The task is to find the pressure at which AlGaIn2Se6 (P-6m2) has a density of 5.531 g/cm³, within 0.008 g/cm³. For this, calculations are made with PBEsol in Quantum ESPRESSO 7.5. Runs are restricted to a fixed set of settings, namely 0, 0.5, 1 and 1.5 GPa.

The search is started at 0 GPa, where 5.470 g/cm³ is obtained. So far the result is too low. It is known that pressure raises the density. Accordingly, 0.5 GPa is tried next, and 5.511 g/cm³ is obtained.

The target has not yet been reached, although the last step went the right way. A run further on, at 1 GPa, gives 5.552 g/cm³. For the target of 5.531 g/cm³, the two neighbouring settings 0.5 GPa and 1 GPa bracket the value, but each misses it by more than the tolerance. The closest result is therefore taken: 5.511 g/cm³, obtained with 0.5 GPa. A linear estimate places the target at about 0.74 GPa.